The task is to find which of 13 crystals of four elements has a formation energy of −0.81 eV/atom, to within 0.10 eV/atom. The formation energy is calculated for one candidate at a time with PBEsol in VASP. The table below lists the mean nearest-neighbour distance of every candidate, as obtained in earlier calculations.

| candidate | mean nearest-neighbour distance (Å) |
|---|---|
| AlGa3Sb2As2 (Pm) | 2.4980 |
| Ba2TiNbO6 (P4/mmm) | 2.1737 |
| AlGa3P2N2 (Pm) | 2.0527 |
| BaAl2Si2O8 (P-3) | 1.7277 |
| LiAl4Ag3O8 (C2) | 1.8657 |
| Ti2FeSeS2 (C2) | 2.4131 |
| Al2Ga2Sb3P (P-4m2) | 2.5665 |
| FeCo2Ni2Pt3 (P4mm) | 2.5396 |
| Sc3Al2BN6 (Cm) | 1.8341 |
| LiLaSn2O6 (P4/mmm) | 2.1727 |
| WGe4SnO8 (P2/m) | 1.9635 |
| Ge4SnTe4S (R3m) | 2.8121 |
| Zr4CdGeC2 (P-6m2) | 2.4660 |

The selection draws on earlier results for crystals of four elements, in which a larger mean nearest-neighbour distance has mostly been accompanied by a higher formation energy.

First candidate: BaAl2Si2O8, giving a formation energy of −3.09 eV/atom. Next comes Ti2FeSeS2, chosen for its larger mean nearest-neighbour distance of 2.4131 Å because the last result was too low, and it yields −1.01 eV/atom. The straight line through the two latest results meets the target at a mean nearest-neighbour distance of about 2.4790 Å. Among the remaining crystals Zr4CdGeC2, with 2.4660 Å, is closest, and its result is −0.75 eV/atom. This is the crystal sought, and the search ends after three runs.